Which pressure gives AlCo (CsCl type) a volume per atom of 11.408 Å³, within 0.060 Å³? Each run is a PBE calculation in VASP. Calculations can be done at 0, 5, 10, 15 and 20 GPa only.

Run 1 at 0 GPa yields 11.589 Å³. The value so far is too high. Since pressure lowers the volume per atom, the next setting is 10 GPa, which gives 11.022 Å³. Drawing a straight line through the last two results gives about 3.2 GPa. 5 GPa is the nearest setting and yields 11.287 Å³. No available setting is within the tolerance. Between the neighbouring settings 0 GPa and 5 GPa the result passes 11.408 Å³, but neither value is near enough. 5 GPa is closer and gives 11.287 Å³. Drawing a straight line between the two results gives about 3.0 GPa as the crossing point.

Each run from the text above is listed below in the sequence in which it was done.

| pressure (GPa) | volume per atom (Å³) |
|---|---|
| 0 | 11.589 |
| 10 | 11.022 |
| 5 | 11.287 |